Screening crystals of space group Imm2 for a target band gap

Using optB88-vdW in CP2K 2026.2, I calculate the band gap of 14 crystals of space group Imm2 one at a time until one reaches 3.560 eV within 0.100 eV. Before these calculations, I relaxed the crystal structures with r2SCAN.

The mean atomic mass of all candidates is known beforehand. It is given in the following table.

| candidate | mean atomic mass (u) |
|---|---|
| TaWN2 | 98 |
| Na5LiC6 | 16 |
| Zn3SeS2 | 57 |
| Ti3MoN2 | 45 |
| ZrNbSnPbO6 | 61 |
| Hf3MoN2 | 110 |
| Zr2NbCN2 | 53 |
| NaLi2C3 | 12 |
| HfTi2MoN2 | 66 |
| Ga5AsP3N | 53 |
| ZrTiSnPbO6 | 56 |
| YScInN3 | 48 |
| NaLiC2 | 13 |
| Mg6Zn2Te7Se | 78 |

The choice follows what earlier results show for crystals of space group Imm2, namely that the band gap tends to fall as the mean atomic mass rises.

The search begins with Zr2NbCN2. Its band gap is 0.000 eV. Since this falls short, the next candidate should have a lower mean atomic mass. I choose NaLi2C3, at 12 u, and get 3.591 eV. This crystal meets the target, and I end the search.